Our aim is an ionisation energy of 4.880 eV for InSiTe3 (single layer), within 0.030 eV, by choosing the biaxial strain in its plane. We find the right setting through PBEsol calculations done with GPAW 26.7.0. Keep in mind that runs are possible at -3, -1.5, 0, +1.5 and +3 % and at no other settings.

We begin at 0 %, which gives 5.222 eV. The result exceeds the target, and we do not yet know which way to go. So we try −1.5 %, where the value is 5.095 eV.

By a linear estimate through the last two runs, the target lies near −4.0 %. The run at −3 %, the nearest available setting, gives 4.896 eV. With this, the target of 4.880 eV is met within the tolerance, and we stop.